# Finding the pressure that gives Ga2FeTe4 (P-42m) a chosen volume per atom

The task: find the pressure at which the volume per atom of Ga2FeTe4 (P-42m) comes to 30.10 Å³, within 0.20 Å³. The runs use MACE-MPA-0 in MACE. Each run must use one of the listed settings. These are 0, 1.5, 3 and 6 GPa.

We start at 0 GPa. The result is 31.24 Å³.

We know that pressure lowers the volume per atom. The current value is too high. This points to 1.5 GPa as the next setting. The result is 29.99 Å³.

The result matches 30.10 Å³ within the tolerance. We stop here.

Exactly 30.10 Å³ lies at about 1.37 GPa, interpolated between runs.